**Finding a crystal with a given maximum zone-centre phonon frequency without LO shift among crystals that contain silicon**

PET-OMat-S calculations in UPET 0.3.1 are run on 11 crystals that contain silicon, one at a time, until one shows a maximum zone-centre phonon frequency without LO shift of 564 cm⁻¹ within 20 cm⁻¹.

Each candidate's mean nearest-neighbour distance is already available from earlier calculations, as shown here.

```
candidate           mean nearest-neighbour distance (Å)
HfNiSi4 (R-3m)                                   2.3938
Ti3Si3N8 (P-6)                                   1.7990
HfCoNiSi2 (P4/nmm)                               2.3743
Ti4SiN3 (P6_3/mmc)                               2.1717
ThCu2Si2 (I4/mmm)                                2.5583
Si3Ge4Sn2C (Cm)                                  2.2911
TiTaPt2Si4 (P2/m)                                2.5307
LiAgSi2B2 (P-3m1)                                2.2548
CoPtSi2Ge2 (R-3m)                                2.4026
TiPt6Si2 (P-6)                                   2.5177
HfSiGe2 (P-4m2)                                  2.4899
```

Earlier results for crystals that contain silicon show that those with a larger mean nearest-neighbour distance mostly have a lower maximum zone-centre phonon frequency without LO shift. This guides the choice. We begin with HfNiSi4. Its maximum zone-centre phonon frequency without LO shift comes out as 393 cm⁻¹. The last result is below the target, so Ti4SiN3 follows, whose mean nearest-neighbour distance of 2.1717 Å is smaller. It yields 575 cm⁻¹. This is the crystal the search was looking for. It took two runs.